The question is at which biaxial strain in the (0001) plane the density of SnTe (rock salt) reaches 6.48 g/cm³, to within 0.01 g/cm³. Calculations with VASP 6.6.1 at the PBEsol level are used to answer it. Calculations are, however, available only at 0, +0.75, +1.5 and +2.25 %, so the answer must be drawn from these settings alone.

The calculation at 0 % returns 6.58 g/cm³. +0.75 % is the setting taken next. The reasoning is straightforward: the value is at present too high, and stretching a crystal usually lowers its density. At +0.75 % the calculation gives 6.53 g/cm³. On a linear estimate, the target should be met at approximately +1.50 %. The closest setting on offer is +1.5 %, and there the result is 6.48 g/cm³. This agrees with the target of 6.48 g/cm³ to within the tolerance, and the search ends after three runs.